Among 8 crystals that contain barium, we seek one with a volume per atom of 19.78 Å³ to within 0.80 Å³, calculating the volume per atom with PBE in the unnamed plane-wave code for one candidate at a time.

The table below lists the previously known mean atomic mass of each candidate.

| candidate | structure | mean atomic mass (u) |
|---|---|---|
| BaHf | WC type | 158 |
| BaBe6C3 | Cmmm | 23 |
| BaCaBr4 | P4/mmm | 83 |
| BaH | I4/mmm | 69 |
| BaS | P6_3/mmc | 85 |
| BaCaGe2 | P4/mmm | 81 |
| Ba3P5 | Pm-3m | 71 |
| Ba3B2 | Immm | 87 |

In the case of crystals that contain barium, earlier work shows that a higher mean atomic mass is largely associated with a larger volume per atom, and the search is steered accordingly.

We begin with Ba3P5, for which the volume per atom is 31.03 Å³.

The result is above the target, so BaBe6C3, with a lower mean atomic mass of 23 u, is calculated next and gives 15.68 Å³.

As this falls short of the target, a crystal with a higher mean atomic mass is chosen next: BaH, with 69 u, which gives 24.51 Å³.

The search concludes without identifying a suitable crystal. The data gathered so far, together with the search criterion, place the required mean atomic mass in the range 23 u to 69 u, yet no candidate still awaiting calculation lies in this range. The nearest value, 15.68 Å³, belongs to BaBe6C3.